A value of the biaxial strain in the (010) plane is looked for at which the density of MnSeO4 (Cmcm) lies within 0.01 g/cm³ of 4.28 g/cm³. The calculations are done in VASP with PBEsol. For this question, the settings at which runs can be carried out are -3, -2, -1 and 0 %, and no others.

A value of 4.20 g/cm³ is found in the first run, which is made at 0 %.

A value that is too low has been obtained. As stretching a crystal usually lowers its density, the next run is made at -2 %. This run yields 4.28 g/cm³.

The difference from the target, 4.28 g/cm³, is now within the tolerance, so the search can be ended.